Among 14 crystals that contain nitrogen, one is sought with an elastic constant C33 of 436 GPa, within 20 GPa. Since each elastic constant C33 must be calculated with r2SCAN in the unnamed code, the candidates are taken one by one.

The formation energy of each candidate is known from earlier calculations and is listed in the following table.

| candidate | structure | formation energy (eV/atom) |
|---|---|---|
| ZrHfNb2N4 | P-6m2 | -1.5569 |
| HfMoN | P3m1 | -0.8463 |
| Ta2VN3 | P-6m2 | -1.2916 |
| Zr2TaNbN4 | P-6m2 | -1.5643 |
| ZnAlSeN | R3m | -0.7140 |
| AlGa2In3N6 | P3m1 | -0.4366 |
| TiMoN | R3m | -0.8669 |
| HfTi2TaN4 | I-4m2 | -1.6956 |
| Zr2MoC2N | P3m1 | -0.9041 |
| La2Si3N4O3 | P-42_1m | -2.3239 |
| CdWN2 | P6_3/mmc | -0.1814 |
| Zr2Mo2CN | I-4m2 | -0.5347 |
| ZrHfTi2N4 | I-4m2 | -1.8869 |
| ZrZnN2 | P3m1 | -1.1249 |

Since earlier results for crystals that contain nitrogen show that a higher formation energy mostly comes with a lower elastic constant C33, the candidates are chosen with this in mind.

For AlGa2In3N6, taken first, the result is 327 GPa. The result falls short of the target. The next candidate therefore has a lower formation energy: ZnAlSeN (-0.7140 eV/atom), which gives 253 GPa. The result for ZnAlSeN moved away from the target, against the rule of thumb, so the formation energy is not all that counts. The search continues. Since the value lies below the target, Ta2VN3 follows, with its lower formation energy of -1.2916 eV/atom. It yields 882 GPa. The last two results indicate, by a linear estimate, a formation energy of roughly -0.8820 eV/atom. Among those left, TiMoN with -0.8669 eV/atom is nearest, and its result is 444 GPa. The result falls within the tolerance, and the search among the crystals stops here after four runs.